### The estimated Vickers hardness of crystals of four elements and the search for a target value

The question is which of 16 crystals of four elements reaches an estimated Vickers hardness of 13.54 GPa, with a tolerance of 0.40 GPa. PET-MAD-S 1.6 calculations in UPET 0.3.1 test one candidate at a time. Earlier calculations give the formation energy of each candidate, as listed below.

```
candidate     structure  formation energy (eV/atom)
Al2GaAsN2         I-4m2                      -0.683
Al2GaInN4            Pm                      -0.976
Al2Ga3Sb2As3       Imm2                      -0.392
Ga2In4Sb3P3          C2                      -0.276
Al2GaInSb4         P3m1                      -0.226
Al3GaIn2P6         P31m                      -0.559
AlGaIn4As6           Cm                      -0.414
AlGa2SbP2            Cm                      -0.433
Ga3SbAsP             Cm                      -0.366
Al5In2As5P2         R3m                      -0.545
In6SbAs3P2           Cm                      -0.328
Ga3In3AsP5         P3m1                      -0.400
AlGa2Sb2As       C222_1                      -0.320
Al5InSbAs5           Pm                      -0.491
Al4SbAsP2            Cm                      -0.528
Al3GaIn2N6         P3m1                      -0.881
```

Within crystals of four elements, formation energy and estimated Vickers hardness mostly move in opposite directions in earlier results, with a higher formation energy giving a lower estimated Vickers hardness. This guides which candidate comes next.

The first calculation, for Al3GaIn2P6, gives 6.18 GPa. That lies below the target. Choosing a lower formation energy leads to Al2GaInN4, at -0.976 eV/atom, which gives 15.44 GPa. The last two results, joined by a straight line, suggest a formation energy of about -0.890 eV/atom. Among the remaining crystals, Al3GaIn2N6 at -0.881 eV/atom is closest. It gives 13.59 GPa. This crystal is the one that was looked for, so the search ends here.